The target is an elastic constant C13 of 71 GPa, within 3 GPa. There are 12 crystals that contain cadmium to choose from. Candidates are calculated one by one, using MACE-MPA-0 in MACE. Each candidate's formation energy comes from an earlier calculation. The table gathers these values.

<table>
<tr><th>candidate</th><th>structure</th><th>formation energy (eV/atom)</th></tr>
<tr><td>Cd2AgAuSb2</td><td>R3m</td><td>-0.0582</td></tr>
<tr><td>CdHg4TeS4</td><td>R3m</td><td>-0.2238</td></tr>
<tr><td>CdAs2O6</td><td>P-31m</td><td>-1.4179</td></tr>
<tr><td>CdCuAgSiS4</td><td>I-4</td><td>-0.4847</td></tr>
<tr><td>Cd2BiTe6N</td><td>P31m</td><td>0.1339</td></tr>
<tr><td>Mg3Zn4CdO8</td><td>P3m1</td><td>-1.9563</td></tr>
<tr><td>Zn3CdSiSnO8</td><td>R3m</td><td>-1.7263</td></tr>
<tr><td>Zn5CdTeS5</td><td>P3m1</td><td>-0.6811</td></tr>
<tr><td>Cd2SbI</td><td>R-3m</td><td>-0.2183</td></tr>
<tr><td>CdSnO3</td><td>R32</td><td>-1.5478</td></tr>
<tr><td>BeCd5Se3S3</td><td>P3m1</td><td>-0.6226</td></tr>
<tr><td>LiCdAgSiS4</td><td>I-4</td><td>-0.7172</td></tr>
</table>

Earlier results for crystals that contain cadmium show a trend. Those with a higher formation energy mostly have a lower elastic constant C13. This guides the choice.

1. The first calculation is for BeCd5Se3S3. It gives an elastic constant C13 of 33 GPa.
2. The result is below the target. A crystal with a lower formation energy is needed. CdSnO3 has a formation energy of -1.5478 eV/atom, and it gives 90 GPa.
3. Use a straight line through the two latest results. It suggests a formation energy of about -1.2394 eV/atom. The nearest candidate left is CdAs2O6, at -1.4179 eV/atom. It gives 63 GPa.

In all, three runs were made. None of them gave the wanted crystal. By the rule that guided the search, its formation energy should be between -1.5478 eV/atom and -1.4179 eV/atom. No untried candidate has a formation energy in that range. The closest value, 63 GPa, was found for CdAs2O6.